The aim is to find the biaxial strain in the (0001) plane at which the minimum direct gap of AlCuO2 (P6_3/mmc) reaches 2.45 eV, within 0.01 eV. Calculations with PBE in FLEUR MaX-R8.1 are used to answer this. Runs can be performed at -3.6, -2.4, -1.2 and 0 %, and at no settings in between.

The search begins at 0 %, with a result of 2.56 eV. The opening run sat at one end of the available settings, and the value it produced was too high. The remaining candidates all lie on one side, so -1.2 % comes next. Its result is 2.52 eV. From the last two runs, a linear estimate puts the target at about -3.3 %. The closest setting available is -3.6 %, and there the result is 2.45 eV. This meets the target of 2.45 eV within the tolerance, so the search stops after three runs.

All runs are collected in the following table in the order in which they were carried out.

```
strain (%)  minimum direct gap (eV)
0                              2.56
-1.2                           2.52
-3.6                           2.45
```